### Screening crystals of space group P1 that contain phosphorus for a chosen shear modulus

I look among 10 crystals of space group P1 that contain phosphorus for one with a shear modulus of 30.3 GPa, to within 1.0 GPa. Each candidate is calculated in turn with MACE-MPA-0+D3(BJ) in MACE 0.3.16. Earlier calculations give the following formation energy for the candidates:

| candidate | formation energy (eV/atom) |
|---|---|
| Al2GaSbAsP | −0.3180 |
| Al5InAs3P3 | −0.4450 |
| Zn4Sn4SbP7 | −0.1307 |
| Al4Ga2SbAs3P2 | −0.3776 |
| Be2SiGeAsP3 | −0.2888 |
| Al3Ga2InAs2P4 | −0.4097 |
| Hg2GeSnAsP3 | 0.0562 |
| Al3Ga2InAs4P2 | −0.3779 |
| P8Se11O | −0.1108 |
| Hg2GeSnAs3P | 0.0615 |

Among crystals of space group P1 that contain phosphorus, a higher formation energy has mostly gone with a lower shear modulus in earlier results, so I let the formation energy guide my choice.

The first crystal I calculate is Al4Ga2SbAs3P2, with a shear modulus of 36.5 GPa.

Too high. I switch to a higher formation energy, choosing Be2SiGeAsP3 at −0.2888 eV/atom: 51.2 GPa.

Against the rule of thumb, Be2SiGeAsP3 takes me further from the target. The formation energy alone does not decide it, and I go on. Since the value is too high, I pick Hg2GeSnAs3P, whose formation energy is higher at 0.0615 eV/atom. Result: 13.6 GPa.

Linear estimate: a formation energy of about −0.0941 eV/atom. Among the remaining crystals P8Se11O comes closest at −0.1108 eV/atom. It gives 9.2 GPa.

P8Se11O does not follow the guide: its result is further off. So formation energy is not the only thing that matters, and I continue. Since the value is too low, I pick Zn4Sn4SbP7, whose formation energy is lower at −0.1307 eV/atom. Result: 30.2 GPa.

That is the one. I stop here.